Search over pressure for a chosen volume per atom of SbAsTe2S (R3m)

The aim was to find the pressure at which the volume per atom of SbAsTe2S (R3m) reached 26.26 Å³, within 0.10 Å³. Calculations with PBE+D3(BJ) in VASP were used. Runs were possible only at 0, 1, 2, 3 and 4 GPa.

A first calculation at 0 GPa returned 26.47 Å³. It is known that pressure lowers the volume per atom. Because the current value was too high, 2 GPa was chosen next. It gave 25.39 Å³. The target lay between the results at 0 GPa and 2 GPa, so the next run was at 1 GPa, between them. It gave 25.87 Å³. Results for the neighbouring settings 0 GPa and 1 GPa fell on either side of 26.26 Å³, both outside the tolerance, so no setting was found. Interpolating linearly gave about 0.3 GPa. The closest run was 0 GPa, with 26.47 Å³.